This section determines the biaxial strain in the (100) plane for which YScInN3 (I4mm) has a mean nearest-neighbour distance of 2.2655 Å, with a tolerance of 0.0020 Å. The calculations were done with Quantum ESPRESSO at the PBE level. Permitted settings for the runs: -3, -2, -1 and 0 %.

A first calculation at 0 % yields 2.2751 Å.

Given that the present value is too high and that stretching a crystal usually moves its atoms apart, the appropriate next setting is −1 %. It gives 2.2656 Å.

This is within the tolerance, and the search ends.